### Finding a crystal with a specified bulk modulus among crystals of space group Pm-3m

The search is for a crystal among 9 crystals of space group Pm-3m whose bulk modulus is 279 GPa within 8 GPa. Calculations with r2SCAN in the unnamed code are done for one candidate at a time. Earlier calculations provide mean nearest-neighbour distance for all candidates, as summarised below.

| candidate | mean nearest-neighbour distance (Å) |
|---|---|
| Si4Ge3Sn | 2.66 |
| Hf4CN3 | 2.28 |
| CaB6 | 1.87 |
| Zr4C3N | 2.34 |
| CsRb3H4 | 3.06 |
| Ti4C3N | 2.15 |
| Hf4C3N | 2.31 |
| TaNb3C4 | 2.24 |
| Sc4Se3S | 2.70 |

For crystals of space group Pm-3m, earlier results show that a larger mean nearest-neighbour distance mostly goes with a lower bulk modulus. This was used to guide the choice.

The first candidate is Hf4C3N, for which a bulk modulus of 257 GPa is obtained.

This is too low, so a crystal with a smaller mean nearest-neighbour distance is taken next: TaNb3C4, with a mean nearest-neighbour distance of 2.24 Å. It gives 319 GPa.

The value is too high. A candidate with a larger mean nearest-neighbour distance, Hf4CN3 at 2.28 Å, was calculated next and yields 275 GPa.

This crystal is thus the one that was sought, found after three runs.